We look for a crystal with a band gap of 7.598 eV, give or take 0.100 eV, among 8 crystals that contain silicon. The band gap is computed for one candidate after another, with mBJ in VASP. For the structures, we relied on a prior relaxation with r2SCAN.

We already have the mean atomic mass for all candidates, as listed below.

| candidate | structure | mean atomic mass (u) |
|---|---|---|
| Si3GeO8 | C2/m | 24 |
| CsAlSiO4 | P6_3 | 36 |
| KAlSiO4 | P6_3 | 23 |
| Hf3SiO8 | Immm | 58 |
| SiGe2SnO8 | C2 | 35 |
| RbAlSiO4 | P6_3 | 29 |
| Hf2SiSnO8 | Cmmm | 53 |
| Na4MgZnSi2O8 | P1 | 23 |

Earlier results for crystals that contain silicon show that those with a higher mean atomic mass mostly have a smaller band gap, which helps choose where to look next. First up is Hf2SiSnO8, with a band gap of 3.701 eV. That is too low, so a crystal with a lower mean atomic mass is next: KAlSiO4, whose mean atomic mass is 23 u. It gives 7.581 eV. That fits the target of 7.598 eV, so this crystal is the answer.